We look among 12 films that contain niobium for one with a density of states near the Fermi level of 0.62 states/eV per atom, within 0.03 states/eV per atom. The density of states near the Fermi level is calculated with r2SCAN in the unnamed code, one candidate after another.

The table below lists the mean nearest-neighbour distance of each candidate, as known from earlier calculations.

\begin{tabular}{lrrr}
\hline
candidate & crystal structure & film & mean nearest-neighbour distance (Å) \\
\hline
Nb2Cu3O8(010) & P-1 & 9.6 Å & 1.86 \\
NbWSi2C4(11-20) & P3m1 & 4.7 Å & 1.89 \\
ZrNbN2(11-20) & P-6m2 & 6.1 Å & 2.09 \\
NbSi2(100) & I4/mmm & 8.2 Å & 2.58 \\
NbO(110) & Pm-3m & 13.8 Å & 2.08 \\
TaNb3S8(100) & Cmmm & 12.7 Å & 2.38 \\
Ta2NbO6(10-10) & P-3m1 & 6.3 Å & 1.95 \\
NbN(110) & zinc blende & 6.7 Å & 1.99 \\
NbCd3(111) & Cu3Au type & 12.2 Å & 2.96 \\
Nb2Au3(110) & I4/mmm & 8.1 Å & 2.82 \\
TiNbO4(010) & Cmmm & 10.1 Å & 1.93 \\
TaNb(010) & Cmmm & 13.9 Å & 2.80 \\
\hline
\end{tabular}

Among films that contain niobium, a larger mean nearest-neighbour distance mostly goes with a higher density of states near the Fermi level, as earlier results show. This tells us which candidates to try first. For Ta2NbO6(10-10), the first candidate, the calculation yields 0.39 states/eV per atom. The result lies below the target, and we therefore turn to a crystal with a larger mean nearest-neighbour distance: TaNb3S8(100), whose mean nearest-neighbour distance is 2.38 Å. It gives 0.61 states/eV per atom. The result agrees with the target within the tolerance, so the search ends with this crystal.